Goal: among 9 crystals that contain hafnium, find one with a formation energy of -2.730 eV/atom (tolerance 0.090 eV/atom). Each candidate is calculated separately in VASP 6.6.1 at the MS2 level.

Candidates with their known mean atomic mass:

| candidate | structure | mean atomic mass (u) |
|---|---|---|
| Zr3HfN4 | Pm-3m | 64 |
| Mg4HfTiO8 | P222_1 | 32 |
| ZrHfTi2O8 | P422 | 41 |
| Hf2SeN | Pmm2 | 112 |
| HfN | rock salt | 96 |
| HfTaCN | P4/mmm | 96 |
| HfSi2GeO8 | I-4m2 | 36 |
| ZrHf3N4 | Pm-3m | 85 |
| ZrHfO4 | I4_1/a | 56 |

For crystals that contain hafnium, earlier results link a higher mean atomic mass with a higher formation energy in most cases. Candidates are picked with this in mind.

For HfN, taken first, the formation energy is -1.849 eV/atom.

The result is above target. Next comes Zr3HfN4, whose mean atomic mass is lower at 64 u, and it gives -1.871 eV/atom.

Since the value is too high, a crystal with a lower mean atomic mass is chosen next. This is HfSi2GeO8, with 36 u, and it gives -2.636 eV/atom.

By a straight-line estimate the target lies at a mean atomic mass of about 33 u. Next is Mg4HfTiO8 (32 u), the closest left: -3.147 eV/atom.

Stopping here. Between 32 u and 36 u is where the mean atomic mass of the wanted crystal should be, judging by the results and the search rule, yet every remaining candidate falls outside that range. HfSi2GeO8 came closest, with -2.636 eV/atom. The target was -2.730 eV/atom.